Minimum direct gap of ScAl2InO6 (P-3m1) as a function of strain along [11-20] under uniaxial stress

This part of the data set records a search for the strain along [11-20] under uniaxial stress that brings the minimum direct gap of ScAl2InO6 (P-3m1) to 3.08 eV, to within 0.01 eV, using calculations with PBEsol in Quantum ESPRESSO 7.5. Because runs are possible only at -2, -1, 0, +1 and +2 %, any setting outside this list lies beyond what the data set can address.

Starting at 0 %, the value obtained is 3.11 eV. Being too high, this first value calls for a second run to find the direction. At -1 % the result is 3.14 eV.

From a straight line through the previous two points, the target should lie at about +1.0 %. The run at +1 %, the closest setting available, returns 3.09 eV. With this the search was complete, since the result is within the tolerance.